## Crystals of space group R3 selected by band gap

Among 12 crystals of space group R3, one with a band gap of 4.76 eV within 0.10 eV is sought. Candidates are calculated one after another using r2SCANh in VASP. The geometries used here come from an earlier relaxation with PBEsol.

The candidates and their previously known mean atomic mass are as follows.

```
candidate   mean atomic mass (u)
Ti2ZnNiO6                   31.6
LiTi2BiO6                   40.8
ScAlGa2O6                   30.7
AlGa2InS6                   47.4
Ti2CdNiO6                   36.3
Ga2InSb3                   103.3
NaLiTa2O6                   48.8
ScGa2InO6                   39.5
NaLiMn2Cl6                  35.3
Ga2InP3                     57.9
NaLiNb2O6                   31.2
Ga2InN3                     49.4
```

For crystals of space group R3, previous results show a smaller band gap in most cases where the mean atomic mass is higher. This relation directs the search.

The search begins with LiTi2BiO6, whose band gap comes out as 3.76 eV. A result below the target calls for a crystal with a lower mean atomic mass. The next candidate, ScAlGa2O6 (30.7 u), gives 5.62 eV. Joining the two latest results by a straight line gives a mean atomic mass of roughly 35.4 u for the target. Among those left, NaLiMn2Cl6 (35.3 u) is nearest, and its result is 4.71 eV. The result matches the target of 4.76 eV within the tolerance, so this is the crystal that was looked for.